Question: which of these 13 crystals that contain lanthanum reaches a formation energy of -0.871 eV/atom, within 0.100 eV/atom? I answer it by calculating candidates one by one with PBE in GPAW 26.7.0.

For each candidate I already know the mean nearest-neighbour distance from earlier calculations:

| candidate | structure | mean nearest-neighbour distance (Å) |
|---|---|---|
| LaCeTa2Te2 | P4mm | 3.03 |
| LaSn2Pb | P4/mmm | 3.44 |
| NaLaMgMoO6 | F-43m | 2.10 |
| La2Al8Fe | P4/mmm | 2.83 |
| LaAlO3 | cubic perovskite | 2.07 |
| LaRhGe3 | I4mm | 2.61 |
| RbSrLaMoO6 | F-43m | 2.20 |
| KLaTi2O6 | P4/mmm | 2.12 |
| LaAlGe | I4_1md | 2.76 |
| LaYAl2O6 | P-3m1 | 1.96 |
| LaTiTaO6 | P312 | 2.04 |
| LaYAl4Rh6 | P6/mmm | 2.62 |
| SrLaNiO4 | Cmcm | 2.10 |

Earlier results for crystals that contain lanthanum show that those with a larger mean nearest-neighbour distance mostly have a higher formation energy. I use this to choose the next candidate.

First I calculate RbSrLaMoO6: -2.468 eV/atom. The result is below the target. Next I try La2Al8Fe, whose mean nearest-neighbour distance is larger (2.83 Å), and obtain -0.303 eV/atom. A linear estimate from the last two results gives a mean nearest-neighbour distance of about 2.66 Å. The closest remaining candidate is LaYAl4Rh6 (2.62 Å), which yields -0.877 eV/atom. This is the crystal I was looking for, found after three runs.